Among 14 crystals that contain oxygen, we look for one with a density of 4.49 g/cm³, within 0.20 g/cm³, calculating the density with PET-MAD-S 1.6 in UPET for one candidate at a time.

Below, the candidates are listed together with their known mean atomic mass.

| candidate | structure | mean atomic mass (u) |
|---|---|---|
| Al3GaO6 | R3 | 24.67 |
| BaSrZrHfO6 | R-3m | 59.07 |
| Ba2TaBiO6 | C2/m | 76.06 |
| Hf3WO8 | Cmmm | 70.61 |
| Sr3WO6 | Fm-3m | 54.27 |
| ZrNbPb2O6 | Fm-3m | 69.45 |
| ZrWO4 | I-4m2 | 56.51 |
| NaAgO | I4/mmm | 48.95 |
| HfMoO5 | C2/m | 50.63 |
| Hf3NbO8 | C222 | 63.03 |
| Li8GeO6 | P6_3cm | 14.94 |
| Sr3ZrTi2O9 | P4/mmm | 39.59 |
| NbWO4 | Pmn2_1 | 56.79 |
| ScAl2GaO6 | P-3m1 | 26.46 |

Earlier work on crystals that contain oxygen shows that their mean atomic mass and density mostly rise together: a higher mean atomic mass tends to mean a higher density. This informs our choice.

The first candidate is Sr3ZrTi2O9, with a density of 5.16 g/cm³. The result exceeds the target, which points to a lower mean atomic mass. We therefore take ScAl2GaO6 (26.46 u) and obtain 4.42 g/cm³. The result falls within the tolerance, so this is the crystal the search was after.